### A search through crystals that contain tin for a specific Fermi velocity

Out of 11 crystals that contain tin, the goal is one with a Fermi velocity of 5.36 ×10⁵ m/s, within 0.20 ×10⁵ m/s. Candidates are calculated one after another with PBE in CP2K 2026.2. From earlier calculations we already know the mean nearest-neighbour distance of each candidate:

| candidate | structure | mean nearest-neighbour distance (Å) |
|---|---|---|
| HgSnTeS | R3m | 2.955 |
| Ni2AgSn | F-43m | 2.714 |
| TiSn | P-3m1 | 2.784 |
| Ti2SnO | Cmmm | 2.232 |
| InAuPdSn | F-43m | 3.006 |
| NiCu2Sn | Heusler | 2.649 |
| SnPb | zinc blende | 2.979 |
| GeSn2Pb | Pmm2 | 2.800 |
| ZnSnO2 | P4/mmm | 2.381 |
| WSnC2 | P3m1 | 2.055 |
| Au2PdSn | P-6m2 | 2.766 |

For crystals that contain tin, previous results suggest that the mean nearest-neighbour distance and the Fermi velocity tend to rise together. So a candidate with a larger mean nearest-neighbour distance is likely to have a higher Fermi velocity as well.

The calculation for GeSn2Pb, the first candidate, gives 5.91 ×10⁵ m/s.

The result is above the target, so I moved to a crystal with a smaller mean nearest-neighbour distance, namely Ni2AgSn (2.714 Å). That gives 5.40 ×10⁵ m/s.

So this crystal is the one, found after two runs.